Screening crystals that contain aluminium by Young's modulus

Target: a Young's modulus of 74.2 GPa, within 1.0 GPa. Candidates: 10 crystals that contain aluminium. Each is calculated in turn with EAM in LAMMPS.

Earlier calculations give the mean nearest-neighbour distance of each candidate:

\begin{tabular}{lrr}
\hline
candidate & structure & mean nearest-neighbour distance (Å) \\
\hline
AlCo2Cu & P3m1 & 2.5154 \\
AlAg & P-3m1 & 2.8572 \\
Al5Cu & R-3c & 2.8058 \\
Al3Ag & I4/mmm & 2.8681 \\
Al4NiPt & I422 & 2.6050 \\
Ti2Al2Cu & R3m & 2.7752 \\
Ta3AlCo8 & C2/m & 2.5557 \\
ZrAlAg & Imma & 2.8225 \\
Al4Cu & R-3m & 2.7503 \\
Al5Ag & P2/m & 2.8552 \\
\hline
\end{tabular}

Earlier results for crystals that contain aluminium suggest that a larger mean nearest-neighbour distance usually comes with a lower Young's modulus. The search uses this.

1. The search starts with AlAg, which gives 72.0 GPa.
2. The result falls short of the target, so a crystal with a smaller mean nearest-neighbour distance follows. Al5Ag, with 2.8552 Å, gives 73.9 GPa.

A match. Search finished after two runs.